**Biaxial strain in the (100) plane as a control on the strain normal to the plane of Ba2HfS4 (I4/mmm)**

This search targets a strain normal to the plane of −0.53 %, within 0.06 %, for Ba2HfS4 (I4/mmm). The variable is the biaxial strain in the (100) plane, and PBE calculations in VASP supply each value. We restrict the runs to -1.5, -0.75, +0.75 and +1.5 %, and no intermediate settings are computed.

A first run at −0.75 % returns 0.35 %. The current result is too high, and a crystal that is stretched in a plane usually gets thinner across it. The next run therefore uses +1.5 % and yields −0.65 %. The target sits between the values at −0.75 % and +1.5 %. The intermediate setting +0.75 % gives −0.33 %. No available setting meets the target. The target of −0.53 % lies between the results for +0.75 % and +1.5 %, which are neighbours, and +1.5 % comes closest with −0.65 %. Linear interpolation between them places the target near +1.22 %.